Which of 10 crystals that contain tellurium has a mean nearest-neighbour distance of 2.04 Å, within 0.03 Å? Candidates are calculated one after another with LDA in VASP 6.6.1. Below, the candidates appear with their mean atomic mass, which is known in advance.

```
candidate	mean atomic mass (u)
GaTe (R3m)	99
GaIn3Te4 (I-42m)	116
ScSb3Te5Se (Pm)	113
InCuTe2 (P-4m2)	108
Li4TeSeO6 (P1)	28
Zr3HfTe2S2O4 (P1)	70
ZrTeO (P2_13)	78
Cd3SiTe (Pmmm)	99
BaSrTe2O6 (Pm)	58
Zn6TeSe5 (R3)	76
```

The choice is guided by earlier results for crystals that contain tellurium: those with a higher mean atomic mass mostly have a larger mean nearest-neighbour distance.

1. Starting with Li4TeSeO6 gives 1.84 Å.
2. Since the result falls short of the target, BaSrTe2O6 follows, its mean atomic mass being higher at 58 u. The result is 2.03 Å.

That value meets the target of 2.04 Å, so this crystal is the one looked for.